**Finding the strain along [010] under uniaxial stress that gives ZnSnSeC (I2_12_12_1) the wanted transverse strain**

What we want is the strain along [010] under uniaxial stress at which ZnSnSeC (I2_12_12_1) has a transverse strain of -0.53 %, give or take 0.06 %. To find it, we run PBE+D3 calculations in CP2K. Our options for the calculation are -1.5, -0.75, +0.75 and +1.5 %. Any answer has to be one of these.

Our first run is at +0.75 %, and it returns -0.28 %.

We are too high at this point. The physics helps here: a crystal that is stretched in one direction usually shrinks across it. So we move to +1.5 %, and that gives -0.56 %.

Here the result is inside the tolerance, and the search is done after two runs.